We look for the strain along [100] under uniaxial stress that brings the lattice thermal conductivity at 300 K of GaAlP2 (P-4m2) to 45.85 W/(m K), within 0.20 W/(m K), using PBEsol calculations in VASP 6.6.1. Only the settings -1.5, 0, +1.5 and +3 % are available for calculation.

The first run, at 0 %, gives 47.10 W/(m K). We are above the target but cannot yet tell which way to move, so the next run uses +1.5 % and returns 45.72 W/(m K). The value falls inside the tolerance around the target, which ends the search after two runs. Exactly 45.85 W/(m K) would come, by interpolation between the runs, at about +1.36 %.